Using VASP 6.6.1 with PBEsol, we calculate the minimum direct gap of one candidate at a time until one of the 14 crystals that contain calcium comes within 0.20 eV of 3.45 eV. To guide the search we use the mean atomic mass, already known for each candidate and listed below.

| candidate | structure | mean atomic mass (u) |
|---|---|---|
| BaCaSb4O12 | P-31m | 47.6 |
| Ca2SeS | P4/mmm | 47.8 |
| CaF2 | Pnnm | 26.0 |
| CaAsO3 | Fm-3m | 32.6 |
| CaCu2SiTe4 | I-42m | 88.2 |
| CaMg2CdTe4 | Cm | 88.9 |
| CaAl2Te4 | P-42m | 86.3 |
| Ca2HfGeO6 | P4/mmm | 42.7 |
| Sr2CaSe3 | P-3m1 | 75.4 |
| SrCa2P2O8 | R-3m | 27.5 |
| SrCaZrSnO6 | P4mm | 43.4 |
| Rb2Ca2BrCl5 | Cmmm | 50.8 |
| Ca3MgO4 | Cmmm | 26.1 |
| CaS | P6_3/mmc | 36.1 |

Among crystals that contain calcium, a higher mean atomic mass has mostly gone with a smaller minimum direct gap in earlier results. This tells us where to look first.

1. We start with CaAsO3. Its minimum direct gap is 1.78 eV.
2. The result is below the target, so the next candidate should have a lower mean atomic mass. We take CaF2, whose mean atomic mass is 26.0 u, and get 6.80 eV.
3. Drawing a straight line through the two latest results, we expect the target at a mean atomic mass of about 30.4 u. We take SrCa2P2O8, at 27.5 u, and obtain 5.44 eV.

After three runs, the search ends without a match. The results so far, together with the rule that guided the search, place the wanted crystal at a mean atomic mass between 27.5 u and 32.6 u, but none of the untried candidates falls in that range. The closest result was that of CaAsO3, at 1.78 eV.